## Matching a required Young's modulus across crystals that contain gallium

Among 10 crystals that contain gallium, the crystal with a Young's modulus of 338.0 GPa, within 5.0 GPa, was searched for by calculating candidates individually with PET-MAD-S 1.6 in UPET 0.3.1.

Prior calculations have established the formation energy of all the candidates, and we summarise them as follows.

```json
[
  {"candidate": "Al3Ga3AsP5", "structure": "P3m1", "formation energy (eV/atom)": -0.5958},
  {"candidate": "GaAg2Sn", "structure": "P-6m2", "formation energy (eV/atom)": 0.1211},
  {"candidate": "AlGaIn2Sb4", "structure": "I-42m", "formation energy (eV/atom)": -0.2257},
  {"candidate": "Zr10AlGaSi6", "structure": "P-31m", "formation energy (eV/atom)": -0.7944},
  {"candidate": "AlGaAg2S4", "structure": "I-4", "formation energy (eV/atom)": -0.7954},
  {"candidate": "GaInAsN", "structure": "Pmc2_1", "formation energy (eV/atom)": -0.2662},
  {"candidate": "Sc4GaN5", "structure": "R-3m", "formation energy (eV/atom)": -1.8165},
  {"candidate": "Ga2In3SbAsP3", "structure": "Pm", "formation energy (eV/atom)": -0.3257},
  {"candidate": "GaInP2", "structure": "P-4m2", "formation energy (eV/atom)": -0.4213},
  {"candidate": "GaInAsN", "structure": "Cm", "formation energy (eV/atom)": -0.1275}
]
```

Earlier data for crystals that contain gallium suggest that the formation energy and the Young's modulus vary in opposite directions: where the formation energy is higher, the Young's modulus is mostly lower. The choice of candidates followed this pattern. We began with Ga2In3SbAsP3, for which the Young's modulus was calculated to be 79.2 GPa. With the result below the target, the search moved to AlGaAg2S4, whose formation energy is lower at −0.7954 eV/atom, and obtained 55.3 GPa. The calculation for AlGaAg2S4 moved the result in the wrong direction, showing that other factors besides the formation energy play a part. The search went on. To raise the value, a candidate with a lower formation energy was selected. Sc4GaN5, with −1.8165 eV/atom, gave 338.8 GPa. This crystal thus satisfies the target of 338.0 GPa and concludes the search.